Target: a density of 8.25 g/cm³ for TaNbO4 (Cmmm), within 0.02 g/cm³. Setting varied: pressure. Method: AM05 in SIESTA 5.4.2. Values are available at 0, 4, 8 and 12 GPa. Other settings have no entries.

Run 1 is at 0 GPa. The result is 8.01 g/cm³. So far the result is too low. We know that pressure raises the density. This points to 8 GPa, which gives 8.24 g/cm³. That is within the tolerance. In total the search took two runs.